**Selection among crystals that contain aluminium by effective hole mass**

Calculations with PBEsol in Quantum ESPRESSO, performed for one candidate at a time, were used to find which of 9 crystals that contain aluminium has an effective hole mass of 1.629 mₑ, within 0.030 mₑ. Values of the band gap from earlier calculations are available for all candidates and are collected in the table below.

```
candidate	band gap (eV)
Al3GaSe6 (R3)	0.609
Al2InP3 (P3m1)	1.165
MgAlGaO4 (Imma)	3.918
ScAl2InSe6 (R3)	1.291
AlInCu2Te4 (I-4)	0.538
TaNbAl2Pb4O12 (I4/mmm)	1.119
AlBP2 (R3m)	0.348
YSc4Al3N8 (Pm)	0.392
Sc3Zn2AlO8 (R-3m)	3.244
```

The choice of the next candidate was based on earlier results for crystals that contain aluminium, in which a larger band gap mostly accompanies a larger effective hole mass.

For Al2InP3, the first candidate, the calculated effective hole mass is 0.295 mₑ. The result falls short of the target. Moving to a larger band gap, we calculated MgAlGaO4 (3.918 eV) and obtained 1.632 mₑ. No other candidates were needed, because this crystal meets the target of 1.629 mₑ within the tolerance.